The task is to find, among 8 films that contain vanadium, a crystal with a density of states near the Fermi level of 0.5 states/eV per atom to within 0.1 states/eV per atom. Each candidate is calculated in turn with PBE in VASP 6.6.1. The mean nearest-neighbour distance of each candidate is known from earlier calculations and is listed in the following table.

```
candidate         crystal structure    film  mean nearest-neighbour distance (Å)
TaVC2(110)                   P4/mmm   6.5 Å                                2.098
NbVP2(010)                     Imm2   6.6 Å                                2.425
VAu4(110)                      I4/m   4.6 Å                                2.747
VAlCoCu(110)                   P4mm   3.9 Å                                2.355
VB(110)                   rock salt  10.6 Å                                2.107
VO2(100)                     rutile  11.5 Å                                1.859
TiVO4(100)                    I-4m2   3.8 Å                                1.819
TaNb3V2N6(10-10)              P-62m   8.7 Å                                2.075
```

Since earlier results for films that contain vanadium show a larger mean nearest-neighbour distance mostly accompanying a higher density of states near the Fermi level, the search among them relied on this tendency. The first candidate is NbVP2(010), whose density of states near the Fermi level comes out as 0.7 states/eV per atom. The result is above the target, so TaNb3V2N6(10-10), with a smaller mean nearest-neighbour distance of 2.075 Å, is calculated next and gives 0.7 states/eV per atom. Since the result lies above the target, we turn to a crystal with a smaller mean nearest-neighbour distance, namely TiVO4(100) (1.819 Å), which yields 0.6 states/eV per atom. This crystal therefore meets the target of 0.5 states/eV per atom, which completes the search after three runs.